Here's the question. At what thickness of a film with (11-20) faces does the density of states near the Fermi level of CoNi (WC type) reach 1.478 states/eV per atom, within 0.006 states/eV per atom? We answer it with LDA calculations in VASP. One thing to know: the crystal structures came from an earlier relaxation with PBEsol. The choices are 3.7, 4.9, 6.1 and 7.4 Å. Those are the only settings we can run.

The first run is at 4.9 Å, and it gives 1.568 states/eV per atom. The value is too high. To see which way it moves, we need a second run. At 3.7 Å it's 1.824 states/eV per atom.

That step went the wrong way. So we go to the other side, to 6.1 Å. That gives 1.492 states/eV per atom. Still short of the target. We go further, to 7.4 Å. There it's 1.476 states/eV per atom. Target met. At 7.4 Å the result is 1.476 states/eV per atom, after four runs in total.